Searching among crystals of three elements for a chosen longitudinal speed of sound

Which of 12 crystals of three elements has a longitudinal speed of sound of 3.808 km/s, within 0.090 km/s? We answer this by calculating candidates one by one with Stillinger-Weber in LAMMPS. We begin from the mean nearest-neighbour distance of each candidate, known from earlier calculations and shown in the table below.

<table>
<tr><th>candidate</th><th>mean nearest-neighbour distance (Å)</th></tr>
<tr><td>ZnHg2S3 (I-4m2)</td><td>2.446</td></tr>
<tr><td>Hg5SeS4 (Imm2)</td><td>2.544</td></tr>
<tr><td>Zn3TeS2 (Cmc2_1)</td><td>2.414</td></tr>
<tr><td>Cd6TeS5 (C2)</td><td>2.550</td></tr>
<tr><td>Cd2SeS (Cm)</td><td>2.552</td></tr>
<tr><td>ZnHgS2 (R3m)</td><td>2.387</td></tr>
<tr><td>Cd5SeS4 (Cm)</td><td>2.534</td></tr>
<tr><td>Cd3HgSe4 (P-43m)</td><td>2.622</td></tr>
<tr><td>Hg3Te2S (P3m1)</td><td>2.661</td></tr>
<tr><td>Zn2TeSe (P-4m2)</td><td>2.521</td></tr>
<tr><td>Cd3Hg2Te5 (R3m)</td><td>2.801</td></tr>
<tr><td>Zn5Cd3S8 (Pm)</td><td>2.374</td></tr>
</table>

The choice is guided by a trend seen in earlier results for crystals of three elements: a larger mean nearest-neighbour distance mostly comes with a lower longitudinal speed of sound. The search opens with Cd3Hg2Te5, whose longitudinal speed of sound is 3.125 km/s. This is too low, so we turn to a crystal with a smaller mean nearest-neighbour distance: Cd3HgSe4, with 2.622 Å. It gives 3.760 km/s. It matches the target of 3.808 km/s, and the search stops with this crystal.